Aim: find which of 13 crystals of space group R3m has a maximum zone-centre phonon frequency without LO shift of 608.7 cm⁻¹, within 20.0 cm⁻¹. The maximum zone-centre phonon frequency without LO shift is calculated with SevenNet-l3i5 in SevenNet 0.13.0, one candidate at a time. Table: volume per atom for each candidate, from earlier calculations.

| candidate | volume per atom (Å³) |
|---|---|
| GaIn3Sb2As2 | 31.5 |
| Li4Mg2GaAu | 17.4 |
| Si3Ge7 | 22.6 |
| ZrTaSiC | 15.1 |
| MgZn4Se5 | 24.3 |
| AlInAsP | 24.7 |
| AlBSbAs | 21.2 |
| GaCuO2 | 12.4 |
| Zn3CdSe3S | 24.2 |
| Al4GaSb3P2 | 25.9 |
| ZrHfAl4C5 | 12.1 |
| Zn2In2CdO6 | 14.0 |
| YBiTeSe | 30.4 |

Among crystals of space group R3m, a larger volume per atom mostly goes with a lower maximum zone-centre phonon frequency without LO shift, according to earlier results. We use this to choose the next candidate.

Run 1 is for Si3Ge7. It gives 417.4 cm⁻¹. Below the target. Next candidate: ZrTaSiC, with a smaller volume per atom of 15.1 Å³. Result: 552.7 cm⁻¹. The result is too low. Next is a crystal with a smaller volume per atom: Zn2In2CdO6, with 14.0 Å³. It gives 615.5 cm⁻¹. The result is within the tolerance. This crystal is the answer. The search took three runs.